# Selecting among films that contain calcium by their density of states near the Fermi level

The question here is which of 13 films that contain calcium has a density of states near the Fermi level of 1.53 states/eV per atom to within 0.01 states/eV per atom. We calculate the density of states near the Fermi level candidate by candidate with PBEsol, using the unnamed code.

We start from the mean nearest-neighbour distance values of the candidates, which earlier calculations have already provided.

```
candidate           crystal structure                     film  mean nearest-neighbour distance (Å)
BaCaLi4(10-10)                      –  11 Å, Ba at the surface                                3.139
CaLa2Lu3(11-20)                     –  11 Å, Ca at the surface                                3.345
CaFe2P2(100)                   I4/mmm                    5.7 Å                                2.318
SrCaLi4(10-10)                      –  11 Å, Sr at the surface                                3.160
CaNiGe(100)                    P4/nmm                   10.3 Å                                2.508
CaRu4Sn6(001)                   I-42m                    9.8 Å                                2.657
Ca5Co6Ni4Si10(100)                  –  10 Å, Ni at the surface                                2.372
CaCo2P2(100)                   I4/mmm                    5.7 Å                                2.278
Ca5Zn4Co6Si10(100)                  –  10 Å, Zn at the surface                                2.428
CaMg2(10-10)                 P6_3/mmc                    5.4 Å                                3.170
CaGa2(10-10)                 P6_3/mmc                   15.3 Å                                2.771
CaRuO3(100)                      Pnma                    8.3 Å                                1.999
CaZrCo4Si4(010)                  C2/m                    7.6 Å                                2.337
```

Earlier results for films that contain calcium show that those with a larger mean nearest-neighbour distance mostly have a higher density of states near the Fermi level, and we use this to guide the choice among them.

The search starts with CaFe2P2(100), which gives 0.86 states/eV per atom. Being below the target, this calls for a candidate with a larger mean nearest-neighbour distance. CaLa2Lu3(11-20), at 3.345 Å, gives 1.52 states/eV per atom. This is close enough to 1.53 states/eV per atom to satisfy the tolerance, and we take this crystal as the result.